Target density for Nb2Cr2SiC3 (P3m1): a search over the biaxial strain in the (0001) plane

I looked for the biaxial strain in the (0001) plane at which the density of Nb2Cr2SiC3 (P3m1) reaches 6.872 g/cm³, within 0.007 g/cm³, by calculating it with LDA in GPAW 26.7.0. Only -1, -0.5, 0, +0.5 and +1 % can be used as settings.

I started at +1 %, which gives 6.844 g/cm³. The value so far is too low. Since stretching a crystal usually lowers its density, I moved to +0.5 %, which gave 6.873 g/cm³. The value is within the tolerance, so the search was complete after two runs.